### Si3C (P3m1): adjusting strain along [0001] under uniaxial stress to obtain a required minimum optical phonon frequency

For Si3C (P3m1), the question is which strain along [0001] under uniaxial stress yields a minimum optical phonon frequency of 158 cm⁻¹, within 1 cm⁻¹. The answer is sought through PET-OMAD-S calculations performed with UPET. Results can be obtained at -0.5, 0, +0.5 and +1 %. Intermediate or additional settings are not available.

A first calculation is made at +0.5 %, with the result 172 cm⁻¹. This is too high. As a single run does not show which direction to take, a second run is made at 0 %. It gives 166 cm⁻¹. A linear estimate from the last two results places the target near −0.67 %. At −0.5 %, the closest setting available, the value is 158 cm⁻¹. This meets the target within the tolerance. The search concludes after three runs.

The complete record of runs, in the order in which they were made, is as follows.

| strain (%) | min. optical phonon at Γ (cm⁻¹) |
|---|---|
| 0.5 | 172 |
| 0 | 166 |
| −0.5 | 158 |